Biaxial strain in the (100) plane required for a chosen volume per atom in Mg3Zn5S8 (Pm)

Target: a volume per atom of 20.90 Å³ for Mg3Zn5S8 (Pm), to within 0.05 Å³, by varying the biaxial strain in the (100) plane. Calculations were done with r2SCAN in VASP 6.6.1. We can carry out calculations at -2, -1, 0, +1 and +2 %, and at no other settings.

At 0 % the result is 20.66 Å³. Stretching a crystal usually gives it more volume, as is well established. With the value too low, the search moves to +1 % and obtains 20.89 Å³. Close enough to 20.90 Å³, so the search is complete.